Using VASP with r2SCAN, I went through 10 films with (001) faces that contain molybdenum one at a time to find one with a surface energy of 3.573 J/m², within 0.100 J/m². For each candidate, the mean nearest-neighbour distance from earlier calculations is as follows.

| candidate | crystal structure | film | mean nearest-neighbour distance (Å) |
|---|---|---|---|
| Mo(001) | bcc | 6.3 Å | 2.60 |
| Pt2Mo(001) | Immm | 12.4 Å | 2.72 |
| W3Mo2(001) | C2/m | 14.9 Å | 2.68 |
| CrMoSi2(001) | P2_1 | 4.7 Å | 2.33 |
| NiRuMo(001) | C2/m | 12.0 Å | 2.52 |
| AlMoB(001) | Cmcm | 7.7 Å | 2.15 |
| BaMoS4(001) | I4_1/a | 16.2 Å | 2.35 |
| HfMoN2O2(001) | C2/m | 13.0 Å | 1.88 |
| Nb2MoSi6(001) | C222 | 13.1 Å | 2.55 |
| WMo2Si6(001) | C222 | 13.2 Å | 2.51 |

Among films with (001) faces that contain molybdenum, a larger mean nearest-neighbour distance has mostly gone with a higher surface energy in earlier results, so the search uses that as a guide.

1. I started with NiRuMo(001), which gives a surface energy of 3.078 J/m².
2. Too low. Going to a larger mean nearest-neighbour distance, I picked Mo(001) (2.60 Å), which gives 3.442 J/m².
3. The last two results, joined by a straight line, point to a mean nearest-neighbour distance of about 2.63 Å. Among the candidates left, W3Mo2(001) is nearest, with 2.68 Å, and gives 3.552 J/m².

That is the one. Finished after three runs.